# Screening crystals of the WC type for a target mean nearest-neighbour distance

The target was a mean nearest-neighbour distance of 2.52 Å, within 0.03 Å, and the candidates were 15 crystals of the WC type. I calculated them one at a time with MS2 in GPAW 26.7.0. The table below gives the known mean atomic mass of each candidate.

```
candidate  mean atomic mass (u)
NbN                          53
ScN                          29
InN                          64
TaAs                        128
TaP                         106
TiV                          49
TaS                         107
AgPt                        151
MoN                          55
AgPd                        107
BN                           12
AgAu                        152
TiN                          31
GaP                          50
WS                          108
```

I relied on a trend seen in earlier results for crystals of the WC type: a higher mean atomic mass mostly came with a larger mean nearest-neighbour distance.

I started with AgPd, which gave 2.79 Å. Since the value was too high, I went for InN, with a lower mean atomic mass of 64 u. It came out at 2.35 Å. Since the value was too low, I went for TaP, with a higher mean atomic mass of 106 u. It came out at 2.53 Å. The result was within the tolerance, so the search among the crystals ended here after three runs.